# Pressure and the Drude plasma energy of LaS (rock salt)

This section asks one question. What pressure gives LaS (rock salt) a Drude plasma energy of 5.946 eV, within 0.005 eV? Runs with PBEsol in the unnamed code settle it. The calculations can be done at 0, 0.5, 1, 1.5 and 2 GPa only.

At 0 GPa, the first run yields 5.866 eV. The search started from an extreme setting. That run gave a value that was too low. All remaining settings therefore lie on one side. The next choice was 0.5 GPa, which gave 5.892 eV.

The last two runs define a straight line. It meets the target near 1.54 GPa. The nearest setting we can use is 1.5 GPa, which gives 5.945 eV. This meets the target of 5.946 eV within the tolerance. The search ends after three runs.